The aim was to find which of 14 point defects in crystals that contain aluminium had a maximum gap near the Fermi level of 0.8 eV, within 0.1 eV. The maximum gap near the Fermi level was calculated with LDA in VASP for one candidate at a time. Values of the distance to the site's neighbours for each candidate were available from earlier calculations and are listed in the following table.

| candidate | crystal structure | defect | mean distance to neighbours (Å) |
|---|---|---|---|
| AlN | wurtzite | C-doped, cell of 36 atoms | 1.942 |
| Al3As2P | Imm2 | Ge-doped, cell of 30 atoms | 2.428 |
| Al2Ga2InP5 | Imm2 | 25% Si | 2.281 |
| AlGa5AsP5 | Pm | Sn-doped, cell of 24 atoms | 2.519 |
| Al5GaSb6 | P3m1 | Sn-doped, cell of 36 atoms | 2.837 |
| AlBAs2 | R3m | S-doped, cell of 28 atoms | 1.989 |
| Al5GaN6 | Cm | 20% Sn | 2.138 |
| Al2InN3 | Cm | 16.7% Si | 1.794 |
| AlCuO2 | R-3m | Zn-doped, cell of 28 atoms | 1.964 |
| Al4AsP3 | Amm2 | Pb-doped, cell of 32 atoms | 2.658 |
| Al2AsP | R3m | S-doped, +1.5% biaxial strain in the (0001) plane, cell of 28 atoms | 2.439 |
| AlGaSbAs | P3m1 | Ge-doped, −2% biaxial strain in the (0001) plane, cell of 36 atoms | 2.398 |
| AlIn3O6 | R3 | Sn-doped, cell of 40 atoms | 2.104 |
| Sc3AlIn2N6 | C2/m | 8.33% C | 2.222 |

The choice of candidates was guided by earlier results for point defects in crystals that contain aluminium, in which the maximum gap near the Fermi level was mostly smaller where the distance to the site's neighbours was larger. Starting with Sc3AlIn2N6 with 8.33% C, the calculation gave 1.2 eV. Being too high, the result led to the choice of Ge-doped AlGaSbAs, a crystal with a larger distance to the site's neighbours of 2.398 Å, which yielded 0.3 eV. A straight line through the last two results put the target at a distance to the site's neighbours of about 2.300 Å. Of the candidates left, Al2Ga2InP5 with 25% Si came nearest, at 2.281 Å, and it gave 0.9 eV. The value agreed with the target of 0.8 eV, so this crystal was taken as the one sought.